Target: a mean nearest-neighbour distance of 2.6182 Å for CuBiSeCl2 (Cmcm), with a tolerance of 0.0008 Å. We vary the biaxial strain in the (001) plane and calculate each case with PET-MAD-S 1.6+D3(BJ) in UPET 0.3.1. The available runs are at 0, +0.8, +1.6 and +2.4 % only.

The first run, at +2.4 %, gives 2.6018 Å. The first run used a setting at the end of the range. Its result was too low. Only settings on one side remain. The next run uses +0.8 %. It gives 2.6165 Å. That step went the right way but not far enough, so we go on to 0 %. It gives 2.6186 Å. This is close enough to 2.6182 Å, within the tolerance. The search ends after three runs.